To find which of 9 crystals of two elements has a mean nearest-neighbour distance of 1.97 Å within 0.04 Å, candidates are calculated singly with PBE+D3(BJ) in Quantum ESPRESSO 7.5.

The table lists the known mean atomic mass of every candidate.

\begin{tabular}{lr}
\hline
candidate & mean atomic mass (u) \\
\hline
HgTe (zinc blende) & 164.09 \\
BaS (rock salt) & 84.70 \\
AuO2 (Cmcm) & 76.32 \\
CuCl2 (P4/mmm) & 44.82 \\
ZnO (zinc blende) & 40.69 \\
BiSe (P-3m1) & 143.98 \\
SnC (P6\_3/mmc) & 65.36 \\
Ca2P (R-3m) & 37.04 \\
SnS2 (I-42d) & 60.94 \\
\hline
\end{tabular}

For crystals of two elements, earlier results link the mean atomic mass to the mean nearest-neighbour distance: where the mean atomic mass is higher, the mean nearest-neighbour distance is mostly larger. The choice of candidates follows this.

For BaS, the first candidate, the mean nearest-neighbour distance comes out as 3.19 Å. This is too high, so a crystal with a lower mean atomic mass is next: ZnO, at 40.69 u. It gives 1.99 Å. This crystal meets the target of 1.97 Å, so the search stops here.